**Finding the biaxial strain in the (001) plane that gives TiO2 (P4_2/mnm) a set strain normal to the plane**

At which biaxial strain in the (001) plane does TiO2 (P4_2/mnm) reach a strain normal to the plane of 0.380 %, within 0.070 %? PBEsol calculations in the unnamed code answer this. Only the settings -1, -0.5, +0.5 and +1 % are available for runs.

A first run at -1 % yields 0.681 %. The value is too high. Since a crystal that is stretched in a plane usually gets thinner across it, the next setting is +0.5 %, which gives -0.318 %. A straight line through the last two runs reaches the target near -0.55 %. The nearest available setting, -0.5 %, gives 0.334 %. The target of 0.380 % is met within the tolerance, and the search stops here.